Calculations with PBEsol, run in the unnamed plane-wave code, are used to find the strain along [100] under uniaxial stress at which HfGeSe4 (I4_1/a) has a maximum zone-centre phonon frequency without LO shift of 245.48 cm⁻¹ to within 0.40 cm⁻¹. Only the following settings can be calculated: -1.2, 0, +1.2 and +2.4 %.

The first run, at 0 %, gives 248.20 cm⁻¹. This lies above the target, and one point gives no direction. A second run at +2.4 % returns 242.81 cm⁻¹. By a linear estimate the target lies at about +1.2 %. The nearest setting is +1.2 %, and it returns 245.59 cm⁻¹. That is close enough to 245.48 cm⁻¹, and the search finishes here.